Using Quantum ESPRESSO with PBEsol, the search determines the pressure at which the lattice parameter a of AlIn2AsP2 (P3m1) equals 4.04 Å, within a tolerance of 0.01 Å. Calculations are limited to a fixed set of settings, namely 0, 1.5, 3 and 6 GPa.

The first run, at 0 GPa, gives 4.10 Å.

The latest result is too high. The next setting is taken from the side indicated by the fact that pressure usually shortens the lattice parameters, so the search proceeds to 3 GPa, where the value is 4.05 Å.

This meets the target within the allowed tolerance, and the search ends with two runs in total.